Search over biaxial strain in the (001) plane for HfC (rock salt): the in-plane stress should come to -6.796 GPa within 0.600 GPa. Calculations: SevenNet-0, SevenNet. Only the settings -1, -0.5, +0.5 and +1 % are open for runs.

The first run, at -0.5 %, gives -3.121 GPa. The last result is too high, and more stretching needs more tensile stress. The next run therefore uses -1 % and gives -6.450 GPa. This meets the target within the tolerance, and no further runs are needed.